We want to find the pressure at which the mean nearest-neighbour distance of Li2AlAgN2 (Pmn2_1) reaches 1.967 Å, within 0.003 Å. To answer this, we run PET-OMat-S calculations in UPET. For this question, results are available only for 0, 3, 6 and 12 GPa.

We start with 0 GPa and obtain 2.000 Å. We know that pressure usually brings the atoms closer together. With the current value too high, this points to 6 GPa as the next setting, and the run there gives 1.967 Å. This is within the tolerance, so the search ends here.